Our task is to find the pressure that brings the density of GaAs (zinc blende) to 5.308 g/cm³, within 0.020 g/cm³. Each trial is a calculation with PBE+D3, run in CP2K. The choice is restricted. Runs are possible at 0, 1.5, 3 and 6 GPa, and not at values in between.

At 1.5 GPa, the starting point, the value comes out as 5.260 g/cm³.

Here the result is too low. Since pressure raises the density, we can tell where to look rather than guess. The next run uses 6 GPa, and it yields 5.561 g/cm³.

With the target between the results at 1.5 GPa and 6 GPa, the obvious next step is 3 GPa. It yields 5.367 g/cm³.

The settings 1.5 GPa and 3 GPa are neighbours, and the target of 5.308 g/cm³ lies between their results. Neither result is within the tolerance, though. The closest is 1.5 GPa, with 5.260 g/cm³. A straight line between the two results reaches the target at about 2.2 GPa.